Which share of Se replaced by Te brings the density of Cd2SeS (P3m1) to 4.978 g/cm³, within 0.008 g/cm³? The answer is sought with PBE in Quantum ESPRESSO 7.5. Calculations are available only at the following settings: 0, 33.3, 66.7 and 100 %.

We start at 66.7 % and obtain 5.102 g/cm³.

Since the result is too high and one run cannot tell the direction, a second run follows at 33.3 %. It gives 5.051 g/cm³.

Continuing in the same direction, the run at 0 % yields 4.983 g/cm³.

Here the result meets the tolerance, and the search ends.